## Finding the share of Hf replaced by Zr at which Hf3N2 (R-3m) reaches a set lattice parameter c

Question: which share of Hf replaced by Zr gives Hf3N2 (R-3m) a lattice parameter c of 8.0807 Å, within 0.0070 Å? It is answered by runs with r2SCAN in VASP 6.6.1. At settings other than 0, 16.7, 66.7, 83.3 and 100 %, no runs are possible.

A first calculation at 0 % yields 7.9733 Å.
Result of the first run: too low, at an extreme setting. That leaves the settings on one side only. Next: 16.7 %, which gives 8.0028 Å.
From the last two runs, a linear estimate gives about 61 %. Of the settings available, 66.7 % is nearest: 8.0550 Å.
Right direction, too short a step: 83.3 % is tried next and gives 8.0820 Å.
The search therefore ends here, after four runs, with a result close enough to 8.0807 Å.